This search looks among 12 crystals that contain arsenic for a volume per atom of 13.851 Å³ within 0.500 Å³. Candidates are taken one by one, and each is calculated with PBE in VASP. The table gives the known mean atomic mass of every candidate.

| candidate | structure | mean atomic mass (u) |
|---|---|---|
| NiPdAs | P-62m | 80.01 |
| In3B3AsN5 | P3m1 | 43.49 |
| Ga2SbAs3 | Imm2 | 81.00 |
| ScAl2Ga3As6 | P31m | 63.14 |
| KZn4AsO3 | P-6m2 | 47.06 |
| Nb2AsP | Pc | 72.93 |
| VRh2As12 | C2/c | 77.06 |
| AlIn4As2N3 | R3m | 67.81 |
| LaZn2GaAs | P4/nmm | 82.86 |
| InBBiAs | R3m | 102.38 |
| Ag6AsNO8 | P23 | 54.01 |
| Ca2Cd2SbAsI2 | Fmm2 | 94.43 |

We can use a trend from earlier results for crystals that contain arsenic: those with a higher mean atomic mass mostly show a larger volume per atom.

The search begins with AlIn4As2N3, for which the volume per atom is 19.491 Å³.

The result lies above the target, so we pick Ag6AsNO8, whose mean atomic mass of 54.01 u is lower. Its result is 14.136 Å³.

This crystal meets the target within the tolerance, and no further candidates need to be checked.